Using VASP with PBEsol, we search for the shear strain between [1-100] and [11-20] that brings the mean nearest-neighbour distance of SiC (wurtzite) to 1.8708 Å within 0.0007 Å. No setting other than 0, +1.5, +3 and +4.5 % can be sampled.

We start at 0 % and obtain 1.8843 Å. The first run used a setting at one end of the available range and gave a value above the target, so only settings on one side remain. The next run, at +3 %, gives 1.8754 Å. A linear estimate from the last two points places the target near +4.6 %. We run the closest setting, +4.5 %, and obtain 1.8712 Å. No further adjustment is required, as this result meets the tolerance.